For SnPbBi2O6 (R32), we seek the pressure that brings the band gap to 2.108 eV, allowing a deviation of 0.020 eV. The values come from GPAW calculations with PBE0@PBE. Before these calculations, all structures were relaxed with PBEsol. Calculations are available at 0, 2.5, 5 and 7.5 GPa and at no other settings.

Starting at 0 GPa gives a value of 2.387 eV. Too high a value from the first run, made at the end of the available range, leaves only one direction open. The next run therefore uses 2.5 GPa and gives 2.260 eV. Fitting a straight line to the last two runs gives an estimate of about 5.5 GPa for the target. With 5 GPa as the nearest available setting, the result is 2.154 eV. That step was in the right direction, though too short. Going on to 7.5 GPa gives 2.078 eV. The neighbouring settings 5 GPa and 7.5 GPa bracket the target of 2.108 eV, yet neither result lies within the tolerance. The closer of the two is 7.5 GPa, with 2.078 eV. A straight line between the two results reaches the target at about 6.5 GPa.